This memo records a search for the pressure at which NiAs (NiAs type) reaches a mean nearest-neighbour distance of 2.3924 Å, give or take 0.0020 Å. All runs use PBEsol in Quantum ESPRESSO 7.5. My runs are limited to 0, 2.5, 5, 7.5 and 10 GPa.

Starting point: 0 GPa, with a result of 2.4225 Å. The value so far is too high. Since pressure usually brings the atoms closer together, I moved to 5 GPa, which gave 2.3985 Å. That step went the right way but not far enough, so I moved on to 7.5 GPa. It gives 2.3878 Å. I found no setting that works. 5 GPa and 7.5 GPa are adjacent settings whose results bracket 2.3924 Å, yet both miss it by more than the tolerance. The nearer one is 7.5 GPa, at 2.3878 Å. Linear interpolation puts the target at roughly 6.4 GPa.